Using PET-OMat-S in UPET, we look for the pressure that brings the mean nearest-neighbour distance of Ag3Au7Sn2Bi3 (P3m1) to 2.8636 Å, within 0.0030 Å. What we have to work with is a fixed set of settings, namely 0, 1.5, 3, 4.5 and 6 GPa.

First we try 3 GPa. That gives 2.8323 Å. The value so far is too low, and since pressure usually brings the atoms closer together, the next setting to try is 0 GPa, which gives 2.8639 Å. That result is within the tolerance, and the search ends.